The task is to find, among 12 crystals of four elements, one with a band gap of 0.906 eV to within 0.100 eV. Candidates are calculated one by one with LDA in Quantum ESPRESSO 7.5. The table below lists the formation energy for each candidate, taken from earlier calculations.

| candidate | structure | formation energy (eV/atom) |
|---|---|---|
| Mg6Te2SeS3 | P3m1 | -1.20 |
| GaIn7As2P6 | Pm | -0.22 |
| Zr3HfPb4S12 | Pm | -1.27 |
| HfSi2Ge3N8 | C2 | -0.88 |
| Sr2HfTiO6 | P4/m | -3.65 |
| Na4SiGeO6 | Cm | -2.33 |
| Li2FeNi3O8 | R-3m | -1.55 |
| Al3Ga3Sb5As | P3m1 | -0.15 |
| BaZr2PbO6 | Pm | -3.22 |
| BaLiTeF | P4/nmm | -2.44 |
| NbW2CN2 | P-6m2 | -0.85 |
| TiMn2AuO4 | Pmmm | -1.49 |

For crystals of four elements, earlier calculations indicate that the band gap is mostly smaller where the formation energy is higher. The selection of candidates follows this trend. The first candidate is BaZr2PbO6, with a band gap of 3.317 eV. The result exceeds the target. The next candidate is therefore Zr3HfPb4S12, whose formation energy is higher at -1.27 eV/atom, and it yields 0.931 eV. With the target of 0.906 eV met within the tolerance, the search ends here, after two runs, with this crystal.